### Selection by density within a set of crystals that contain oxygen

Among 11 crystals that contain oxygen, the crystal with a density of 9.4 g/cm³, within 0.1 g/cm³, was searched for by calculating candidates individually with PET-OMAD-S in UPET. The candidates and their known mean atomic masses are listed in the table below.

```
candidate,structure,mean atomic mass (u)
TaNb2VO10,Cm,41.3
Cu2SiO3,Cmc2_1,33.9
Cd3HgO4,Pm-3m,75.2
Cd2B2O5,P-1,36.3
TiPbTeO2,I4mm,82.9
WSO6,P4/mmm,39.0
KLaHfNbO6,F-43m,54.5
KLaTi2O6,Pmm2,37.0
HfAl2SnO6,P4/mmm,44.7
ZrHf2TiO8,P-42m,52.0
NbInO4,P2/c,45.3
```

For crystals that contain oxygen, previous calculations indicate that those with a higher mean atomic mass mostly also have a higher density, and the next candidate was chosen on this basis.

The initial candidate was HfAl2SnO6, whose density came out at 7.4 g/cm³. With the result below the target, the search moved to Cd3HgO4, whose mean atomic mass is higher at 75.2 u, and obtained 9.4 g/cm³. As the value lies within the tolerance, this is the crystal sought, found after two runs.